In this section, 13 crystals that contain carbon were searched for one with an effective hole mass of 1.70 mₑ to within 0.06 mₑ. The runs were made one after another with r2SCAN in VASP 6.6.1. The calculations started from structures that had already been relaxed with PBEsol.

Previous calculations supplied the band gap of all candidates, which are set out in the following table.

```json
[
  {"candidate": "HfSi5C6 (P3m1)", "band gap (eV)": 1.34},
  {"candidate": "Si3Ge3SnC (Cm)", "band gap (eV)": 0.38},
  {"candidate": "Ca2CdC3N6 (C2/m)", "band gap (eV)": 3.43},
  {"candidate": "MnCN2 (P-6m2)", "band gap (eV)": 1.22},
  {"candidate": "Si3SnC4 (Cm)", "band gap (eV)": 2.33},
  {"candidate": "TiSi3C4 (P3m1)", "band gap (eV)": 1.33},
  {"candidate": "Ge3C5 (P-43m)", "band gap (eV)": 1.24},
  {"candidate": "ZrCO4 (I4_1/amd)", "band gap (eV)": 4.76},
  {"candidate": "Si3Ge3SnC (Pmm2)", "band gap (eV)": 0.30},
  {"candidate": "Ag2SeC2SN2 (Pm)", "band gap (eV)": 2.34},
  {"candidate": "Si3GeSnC (P1)", "band gap (eV)": 0.47},
  {"candidate": "TiSiC2 (R3m)", "band gap (eV)": 1.55},
  {"candidate": "Li2SeC2SN2 (Pm)", "band gap (eV)": 4.48}
]
```

Earlier results for crystals that contain carbon had shown that those with a larger band gap mostly had a larger effective hole mass, and this guided the choice.

The first crystal calculated was Si3GeSnC. Its effective hole mass came out at 0.25 mₑ.

The value lay below the target. The next candidate therefore had a larger band gap: Li2SeC2SN2, with 4.48 eV, which gave 1.32 mₑ.

As the value was below the target, ZrCO4 was calculated next, having a larger band gap, 4.76 eV. It gave 2.20 mₑ.

The search ended without a match. Taken together with the rule that had guided it, the results indicated that the desired crystal would have its band gap between 4.48 eV and 4.76 eV, yet none of the candidates still untried fell within that range. The nearest value obtained was that of Li2SeC2SN2, at 1.32 mₑ.